Which of 11 crystals of three elements has a minimum direct gap of 1.845 eV, within 0.100 eV? I calculate the minimum direct gap candidate by candidate with MVS in VASP 6.6.1. I took the crystal structures from a previous relaxation with r2SCAN. The mean atomic mass is already known for each candidate:

```
candidate     structure  mean atomic mass (u)
Hg3Se2S            P3m1                   132
AlAgS2             P3m1                    50
LiGaS2            I-42d                    35
CdGeP2            I-42d                    62
NbRhPb     half-Heusler                   134
AlInO3              R3c                    38
AlBP2            Pmn2_1                    25
Zn3Se2S            P3m1                    64
LiZnP      half-Heusler                    34
Cd3Se2S            P3m1                    88
Ga5AsP4            Imm2                    55
```

Guide for the search: among crystals of three elements, earlier results show that a higher mean atomic mass mostly comes with a smaller minimum direct gap.

For the first candidate, AlAgS2, the result is 2.806 eV.

The last value is too high. I continue with Cd3Se2S, whose mean atomic mass of 88 u is higher, and get 1.833 eV.

This is the crystal sought. The search is complete.